Matching a wanted band gap in GeS2 (single layer) by changing the biaxial strain in its plane

The task is to find the biaxial strain in its plane at which GeS2 (single layer) has a band gap of 2.48 eV, within 0.01 eV. I use HSE06 calculations in VASP for it. For the structures, I rely on relaxations done with PBE before the present calculations. Keep in mind that the setup allows -0.8, 0, +0.8 and +1.6 % and nothing else.

At -0.8 %, the first run comes out at 2.59 eV.

The first run was made at an extreme of the available settings, and the value obtained was too high. Only the settings on one side therefore remain, and 0 % is taken next. It gives 2.54 eV.

From the last two runs, a linear estimate gives about +0.96 %. The nearest available setting is +0.8 %, and there I get 2.48 eV.

This lies within the tolerance, so I stop the search.

Here are all of those runs in one table, in the order I made them.

```
strain (%)  band gap (eV)
-0.8                 2.59
0                    2.54
0.8                  2.48
```